Sought among 10 crystals that contain yttrium: a minimum direct gap of 0.99 eV, within 0.10 eV. Candidates are calculated one at a time with r2SCAN in the unnamed code. Each candidate's formation energy is already known from earlier calculations:

| candidate | structure | formation energy (eV/atom) |
|---|---|---|
| YSc4N5 | I4/mmm | −2.0997 |
| Ba2YNbO6 | Fm-3m | −3.3995 |
| LaYAl2O6 | I-42m | −3.6024 |
| LaYO3 | P-6m2 | −3.5099 |
| Y3Sc2InN6 | C2/m | −1.6446 |
| PaYO4 | I4_1/amd | −4.0270 |
| LuYTa2O8 | C2 | −3.5434 |
| YSc4N5 | R-3m | −2.1142 |
| Y2ScGaN4 | R3m | −1.4807 |
| YScO3 | Pmn2_1 | −3.7183 |

Previous results for crystals that contain yttrium mostly pair a higher formation energy with a smaller minimum direct gap, and candidates are chosen accordingly.

Candidate 1 is LaYO3, with a minimum direct gap of 2.60 eV.

Above the target, so a higher formation energy is tried next. YSc4N5 (R-3m), at −2.1142 eV/atom, gives 1.17 eV.

The last two results, joined linearly, point to a formation energy of about −1.9385 eV/atom. Of those left, YSc4N5 (I4/mmm) is closest (−2.0997 eV/atom). Result 0.42 eV.

Search ended without a match after three runs. The results so far and the search rule place the wanted formation energy between −2.1142 eV/atom and −2.0997 eV/atom, but no untried candidate falls in that range. Closest result: YSc4N5 (R-3m), with 1.17 eV.